# Using the thickness of a film with (101) faces to reach a target mean nearest-neighbour distance for TiCu (P4/nmm)

Here we want to know what thickness of a film with (101) faces brings the mean nearest-neighbour distance of TiCu (P4/nmm) to 2.5395 Å, within a tolerance of 0.0008 Å. Each step is a calculation with PET-OMAD-S using UPET. You cannot pick any value you like here. Runs are possible at 8.3, 11.1, 13.8 and 16.6 Å, and at no other settings.

The first calculation, at 16.6 Å, gives 2.5469 Å. Because we started at an extreme setting and the result was too high, there is only one direction left to go. Next comes 11.1 Å, which gives 2.5400 Å. This result is close enough to the target of 2.5395 Å, and the search stops here after two runs.